## A target density of states near the Fermi level among crystals that contain titanium

There are 12 crystals that contain titanium to choose from, and the target is a density of states near the Fermi level of 1.414 states/eV per atom, within 0.040 states/eV per atom. Each candidate gets its own PBEsol calculation in Quantum ESPRESSO 7.5.

Previous calculations supply the volume per atom for all of the candidates, collected here.

\begin{tabular}{lrr}
\hline
candidate & structure & volume per atom (Å³) \\
\hline
ZrTiMoC & P6\_3mc & 14.894 \\
TiNbMo2N4 & Cm & 9.906 \\
Ti4Au3Ir & P4/mmm & 16.119 \\
TiB & I4\_1/amd & 10.366 \\
HfTiRu2N2 & Pm & 12.127 \\
TiTaCN & P-6m2 & 10.513 \\
TiNbGa2 & Pmmm & 15.539 \\
HfTi2N3 & P-3m1 & 10.030 \\
HfTiC2 & P4/mmm & 11.177 \\
Ti3CdC & Pm-3m & 14.716 \\
ScTi6W & P-6m2 & 17.017 \\
Ti3Nb3Si4 & Amm2 & 15.173 \\
\hline
\end{tabular}

Earlier results for crystals that contain titanium show that those with a larger volume per atom mostly have a higher density of states near the Fermi level as well, which helps guide the choice. To begin, TiNbMo2N4 is calculated. Its density of states near the Fermi level is 0.446 states/eV per atom. To bring the value up, a crystal with a larger volume per atom is chosen: Ti4Au3Ir, at 16.119 Å³. It gives 1.407 states/eV per atom. This crystal fits, and the search ends here.